# Which biaxial strain in the (001) plane gives the target density for CdHgSeS (Ima2)

The target was a density of 6.605 g/cm³ for CdHgSeS (Ima2), with a tolerance of 0.009 g/cm³, and the setting to find was the biaxial strain in the (001) plane. All runs used Stillinger-Weber in LAMMPS. The calculations could only be run at 0, +1, +2 and +3 %.

At 0 %, the first result was 6.666 g/cm³. The result so far was too high, and stretching a crystal usually lowers its density. That pointed to +2 % as the next setting, which gave 6.536 g/cm³.

A straight line through the last two runs reached the target at about +0.9 %. The nearest available setting was +1 %, which gave 6.599 g/cm³. That matched the target of 6.605 g/cm³ within the tolerance, so I stopped.

All runs mentioned so far are collected below in the order they were carried out.

\begin{tabular}{lr}
\hline
strain (\%) & density (g/cm³) \\
\hline
0 & 6.666 \\
2 & 6.536 \\
1 & 6.599 \\
\hline
\end{tabular}